The search concerned NiWO4 (P2/c): at which strain along [001] under uniaxial stress would its mean nearest-neighbour distance be 1.880 Å, within 0.001 Å? It was carried out with PBEsol in GPAW. Calculations could be performed at -1.5, -0.75, 0, +0.75 and +1.5 %, and at these settings alone.

The search began at 0 %, where the value came out at 1.877 Å. The value obtained so far was too low. Since stretching a crystal usually moves its atoms apart, the next run used +0.75 %, which gave 1.880 Å. Since the value was within the tolerance, the search concluded, having required two runs in all.